The aim is to locate the share of Ge replaced by Si for which the lattice parameter a of Ni2PdPtGe4 (Pm) comes to 5.3527 Å within 0.0080 Å, using r2SCAN in VASP 6.6.1. Runs are only possible at 0, 25, 50, 75 and 100 %, so the answer has to come from one of those settings.

At 25 %, the first result is 5.5134 Å. That is too high, and since a single run does not show which way to go, a second run was made at 0 %, giving 5.5144 Å. The change went the wrong way, so the next run is at 50 %, on the other side. That yields 5.4354 Å.

Continuing in the same direction to 75 %, since the previous step did not go far enough, gives 5.4197 Å. The direction was right, but the step was too small. Going further, to 100 %, yields 5.3578 Å. That is within the tolerance of the target, so the search stops here.